For Ge7Sn (P3m1), the biaxial strain in the (0001) plane is sought that brings the mean nearest-neighbour distance to 2.4891 Å, within 0.0010 Å, using r2SCAN+rVV10 calculations in the unnamed code. Calculations are available only at 0, +1, +2 and +3 %.

Starting at 0 %, the value is 2.4749 Å.

It is known that stretching a crystal usually moves its atoms apart. The value so far is too low, so the search continues with +2 %, which yields 2.4887 Å. The result lies close enough to 2.4891 Å, within the tolerance, and the search is complete.